### Finding the biaxial strain in the (001) plane that gives Mn2FeO3 (P2/m) a target density

The aim is to find the biaxial strain in the (001) plane that brings the density of Mn2FeO3 (P2/m) to 5.75 g/cm³, within 0.01 g/cm³. Each run is a PBE calculation in VASP. For reference, the available settings are -2.25, -1.5, -0.75 and 0 %, and no others.

Starting at 0 %, the calculation gives 5.61 g/cm³. The value so far is too low. Since stretching a crystal usually lowers its density, the next run moves to −0.75 %, which gives 5.65 g/cm³.

A linear estimate based on the two most recent runs points to about −2.62 %. Running at the nearest setting, −2.25 %, gives 5.75 g/cm³. This lies within the tolerance, so the search ends after three runs.